To determine the pressure that gives AlAg (Cmmm) a Fermi velocity of 10.43 ×10⁵ m/s (within 0.02 ×10⁵ m/s), I performed calculations with LDA in SIESTA. Calculations are available only at the following settings: 0, 2.5, 5 and 10 GPa.

At 2.5 GPa, the starting point, the result is 10.50 ×10⁵ m/s. The result exceeds the target. To learn which way to proceed, I ran a second calculation at 0 GPa, with the result 10.59 ×10⁵ m/s. The straight line through the previous two results meets the target near 4.4 GPa. I chose 5 GPa as the closest setting and obtained 10.39 ×10⁵ m/s. The search ends without a setting that satisfies the tolerance. I find the target of 10.43 ×10⁵ m/s enclosed by the results of the neighbouring settings 2.5 GPa and 5 GPa, yet both miss it by too much. The closest result is 10.39 ×10⁵ m/s, for 5 GPa. Interpolating linearly between the two, I estimate that the target would be reached at about 4.1 GPa.